## The biaxial strain in the (0001) plane needed for a chosen volume per atom in MgGeN2 (P3m1)

The question is at which biaxial strain in the (0001) plane the volume per atom of MgGeN2 (P3m1) reaches 12.305 Å³, within 0.020 Å³. We answer it with PBEsol calculations in GPAW 26.7.0. The settings we can actually compute are -0.75, 0, +0.75 and +1.5 %, and no others.

The first calculation is at 0 %, and it gives 12.031 Å³. The value so far is too low. Since stretching a crystal usually gives it more volume, the next setting to try is +1.5 %, and it gives 12.300 Å³. This is close enough to 12.305 Å³, within the tolerance. The search ends after two runs.